To find the thickness of a film with (100) faces at which the ionisation energy of LaAgSO (P4/nmm) comes to 4.08 eV, give or take 0.02 eV, I did a series of PBE runs in the unnamed code. The only settings available for runs are 4.1, 8.2, 12.3 and 16.4 Å.

I began with 4.1 Å and got 4.78 eV.

The next run uses 8.2 Å and gives 4.09 eV. I chose it because the first run, made at the extreme setting, gave a result that was too high, so only settings on one side were left. That is within the tolerance, so the search ends here.